Calculations with r2SCAN in VASP 6.6.1 are carried out at several values of the pressure until the lattice parameter a of TiS2 (rutile) lies within 0.0090 Å of 5.8413 Å. Runs can be performed only at 0, 2, 4 and 6 GPa.

The search begins at 2 GPa, which gives 5.8186 Å.

It is known that pressure usually shortens the lattice parameters. With the current value too low, the appropriate next setting is therefore 0 GPa, giving 5.8622 Å. The target of 5.8413 Å lies between the results for 0 GPa and 2 GPa, which are neighbouring settings, but neither falls within the tolerance. The closer of the two is 0 GPa, at 5.8622 Å. A linear interpolation between them reaches the target at about 1.0 GPa.